Finding the share of Co replaced by Ni that gives Co5Cu (Cm) a chosen net spin moment per atom

The task is to find the share of Co replaced by Ni at which Co5Cu (Cm) has a net spin moment per atom of 0.712 μB, give or take 0.040 μB. We use PBEsol in FLEUR and try one setting after another. For these calculations we started from crystal structures that had been relaxed with PBE. Only 0, 20, 60, 80 and 100 % are available as settings for the runs, and any answer must be chosen from among them.

At 20 %, the starting point of the search, the result is 1.200 μB. The value is above the target. Since one run does not show the direction, we try 80 % next and get 0.691 μB. The result lies within the tolerance, which means the search is finished. Reaching 0.712 μB took two runs.